To find the pressure that brings the volume per atom of TaSn2Se3S3 (P3m1) to 22.141 Å³ (tolerance 0.040 Å³), we ran a series of PBE+D3(BJ) calculations in GPAW. Within this study, runs can be made at 0, 0.5, 1 and 1.5 GPa and at no other setting.

Our initial setting of 0 GPa gives 22.448 Å³.

At this stage the result was too high. It is known that pressure lowers the volume per atom, so 0.5 GPa was chosen next, giving 22.135 Å³. This lies within the tolerance, and the search for 22.141 Å³ ended after two runs.